mBJ calculations in VASP 6.6.1 are used to find the strain along [001] under uniaxial stress at which the band gap of ZrSi4GeN8 (Pm) equals 3.219 eV to within 0.010 eV. The structures were not relaxed with the method used for these calculations. They come from an earlier relaxation with PBE. Runs are available at 0, +1, +2 and +3 % and at no other settings.

The first run, at 0 %, gives 3.345 eV. With the first run at a limit of the range and its value too high, the remaining choices all lie on one side. The run at +1 % yields 3.282 eV.

Fitting a straight line through the last two runs, we expect the target near +2.0 %. The closest setting available is +2 %, and there the result is 3.217 eV. The result is close enough to the target of 3.219 eV, and no further runs are needed.